The volume per atom is to be calculated, candidate by candidate, for 13 crystals that contain antimony until one matches 20.81 Å³ within 0.60 Å³. All runs use MACE-MPA-0+D3(BJ) in MACE. The table lists each candidate with its known mean atomic mass.

```
candidate,mean atomic mass (u)
Al6SbAs5 (P3m1),55
TaSbO5 (Amm2),55
Al4Sb3As (P-43m),69
Sb8SeS11 (Pm),70
AlGaIn3Sb5 (R3m),105
Bi3Sb3Te6SeS2 (Cm),127
Al2BSbAs2 (Cm),56
Bi4Sb4TeSe5S6 (Pm),102
Al4GaSb5 (Imm2),79
B2SbAs (R3m),55
Sb4Te3S3 (P2_1/m),97
HfSb2H2O6 (P-3m1),47
Al2InSbAs2 (Cm),73
```

Earlier results for crystals that contain antimony show that a higher mean atomic mass mostly goes with a larger volume per atom, which guides the choice of candidates.

The search begins with B2SbAs. Its calculated volume per atom is 15.82 Å³.

Since the value lies below the target, we choose Al2InSbAs2, a crystal with a higher mean atomic mass (73 u). It returns 26.28 Å³.

Drawing a straight line through the last two results suggests a mean atomic mass near 64 u. The nearest remaining candidate is Al4Sb3As (69 u), giving 27.16 Å³.

Against expectation, the value for Al4Sb3As moved away from the target, showing that mean atomic mass is not all that counts. To lower the result, the search moves to a lower mean atomic mass with Al2BSbAs2 (56 u), which gives 20.90 Å³.

The search concludes with this crystal, which matches the target.